The question is which of 13 crystals of three elements has a band gap of 0.63 eV, within 0.10 eV. The band gap is calculated for one candidate at a time with OFR2 in VASP 6.6.1. These calculations start from structures that had already been relaxed with HSE06. The table below gives the mean atomic mass of each candidate, which is already available.

| candidate | structure | mean atomic mass (u) |
|---|---|---|
| Bi2SO2 | Pnnm | 96.40 |
| Bi2SeO2 | I4/mmm | 105.79 |
| Zn6Te5S | P31m | 88.53 |
| KTlO | C2/m | 86.49 |
| Ca2Ge3O8 | C2/m | 32.77 |
| GaCuS2 | I-42d | 49.35 |
| Zn3TeS2 | Cmc2_1 | 64.64 |
| NbAlO4 | C2/m | 30.65 |
| ZnCN2 | I-42d | 26.35 |
| CsIBr2 | R-3m | 104.90 |
| SrSnO3 | Pnma | 50.87 |
| Ga4Te5Se | P1 | 99.59 |
| Ta2ZnO6 | P4_2/mnm | 58.14 |

For crystals of three elements, earlier results show that the band gap is mostly smaller where the mean atomic mass is higher, so the search follows that trend.

First up is NbAlO4, with a result of 3.73 eV. That is too high, so the next candidate should have a mean atomic mass that is higher: Bi2SeO2, with 105.79 u. It gives 0.56 eV. This crystal fits the requirement, so no further candidates need to be checked.